Tuning the effective electron mass of Ga4SeS3 (single layer) by strain along the line at right angles to a shortest lattice vector under uniaxial stress

At what strain along the line at right angles to a shortest lattice vector under uniaxial stress is the effective electron mass of Ga4SeS3 (single layer) equal to 0.321 mₑ, within 0.006 mₑ? r2SCAN calculations in VASP give the answer. The search is limited to -1.6, -0.8, 0, +0.8 and +1.6 %, as runs at other settings are not possible.

First run: 0 %, result 0.225 mₑ. That is too low, and one run does not show which way to go. A second run at +0.8 % gives 0.214 mₑ. Moving the other way, to -0.8 %, gives 0.264 mₑ, after the last step led away from the target. The direction holds, so the next run continues to -1.6 %. It gives 0.323 mₑ. That result is close enough to 0.321 mₑ. The search stops after four runs. Between the runs, the target of 0.321 mₑ lies at about -1.573 %.